For CsSrBr3 (P1), we search for the pressure that yields a minimum direct gap of 5.490 eV within 0.020 eV, running HSE06@PBE calculations in GPAW. The crystal structures rest on a relaxation with PBE, carried out before the present calculations. Only the settings 0, 1, 2 and 4 GPa enter the calculations, so the answer must come from among them.

We begin at 1 GPa and obtain 5.593 eV. This is too high, and a single run does not show which way to go, so a second run follows at 0 GPa. It gives 5.487 eV. This meets the target of 5.490 eV within the tolerance, so no further runs are needed.